This search looked for a crystal among 9 crystals of space group Cmmm that contain tungsten whose electron mean free path at 300 K was 12 nm to within 1 nm. Each candidate was calculated separately with PBEsol in the unnamed plane-wave code.

Earlier calculations had already given Fermi velocity for every candidate. These values are listed below.

| candidate | mean Fermi velocity (×10⁵ m/s) |
|---|---|
| TaW3 | 7.50 |
| RuW | 4.72 |
| NbW | 7.69 |
| TiW | 4.19 |
| WMo | 7.77 |
| NbWMo2 | 7.22 |
| TiW3 | 4.74 |
| TaW | 6.62 |
| VW | 5.08 |

The choice was guided by earlier results for crystals of space group Cmmm that contain tungsten: in most of them, a higher Fermi velocity came with a longer electron mean free path at 300 K.

For the first candidate, TiW, the calculated electron mean free path at 300 K was 3 nm.

Since the last result fell short of the target, TaW was tried next, as its Fermi velocity of 6.62 ×10⁵ m/s was higher. It gave 11 nm.

This crystal met the tolerance, and the search ended with it. In total, two runs were made.